We calculate the formation energy of 12 crystals that contain titanium one by one with PBEsol in Quantum ESPRESSO 7.5 until one lands within 0.10 eV/atom of −1.13 eV/atom.

Earlier calculations supply the mean nearest-neighbour distance for every candidate. The table collects these values.

```
candidate    structure  mean nearest-neighbour distance (Å)
TiW3              Cmmm                               2.7175
Ti3Al2W3C4        P3m1                               2.2142
Ti2CrSi6          C222                               2.4862
Sr2HfTiO6        Fm-3m                               2.1327
TiSn3O8           P3m1                               1.8629
HfTiGe2           Cmmm                               2.6334
BaTi3O6            R32                               2.0055
Ti3Co7Mo3          R3m                               2.4517
Zr2Ti2C3N         R-3m                               2.2102
Zr2HfTiS2O6         C2                               2.0192
TiCrSb2          P-3m1                               2.7131
CdTiO3             R32                               2.0060
```

For crystals that contain titanium, earlier results link a larger mean nearest-neighbour distance to a higher formation energy in most cases, and the search follows this trend.

First, Ti3Al2W3C4 yields −0.56 eV/atom.

To bring the value down, we pick a crystal with a smaller mean nearest-neighbour distance, CdTiO3 at 2.0060 Å. It gives −2.27 eV/atom.

A linear estimate places the target at about 2.1448 Å in mean nearest-neighbour distance, so we run Sr2HfTiO6, whose mean nearest-neighbour distance of 2.1327 Å is nearest. The result is −3.35 eV/atom.

Contrary to the guiding rule, Sr2HfTiO6 lands further from the target. The mean nearest-neighbour distance does not decide the outcome alone, and we go on. To raise the value, we pick a crystal with a larger mean nearest-neighbour distance, Zr2Ti2C3N at 2.2102 Å. It gives −1.13 eV/atom.

The target of −1.13 eV/atom is met by Zr2Ti2C3N at −1.13 eV/atom. The search takes four runs.